## ZnS (zinc blende): finding the pressure that gives a chosen band gap

For ZnS (zinc blende) I wanted the pressure at which the band gap reaches 2.351 eV, within 0.010 eV. I searched for it with PW91 calculations in FLEUR MaX-R8.1. I took the crystal structures as relaxed with PBEsol and did not relax them again. The available settings are 0, 1.5, 3 and 4.5 GPa. No runs are possible between or beyond these values.

I started at 0 GPa, which gave 2.190 eV. The first run, made at the limit of the available settings, produced a value that was too low. All remaining candidates therefore lay on one side of it, and of these I took 1.5 GPa, which gave 2.270 eV.

Drawing a straight line through the last two results, I expected the target near 3.0 GPa. The closest setting I could use was 3 GPa, which gave 2.346 eV. Since this lies within the tolerance, no further runs were needed. The search took three runs in total.